Finding the share of Na replaced by K that gives NaMgSb (P4/nmm) a chosen density

Let's find the share of Na replaced by K at which the density of NaMgSb (P4/nmm) hits 3.294 g/cm³, within 0.009 g/cm³. We use UPET 0.3.1 with PET-OMAD-S for each run. The list of possible settings is short: 0, 25, 75 and 100 %. Nothing outside that list can be run.

We begin at 75 %, which gives 3.322 g/cm³. The value is above the target, and one point doesn't show us the direction. A second run at 0 % gives 3.471 g/cm³. If we draw a straight line through the last two points, it hits the target near 89 %. So we run at 100 %, the closest available setting, and get 3.299 g/cm³. That falls within the tolerance, so we are done.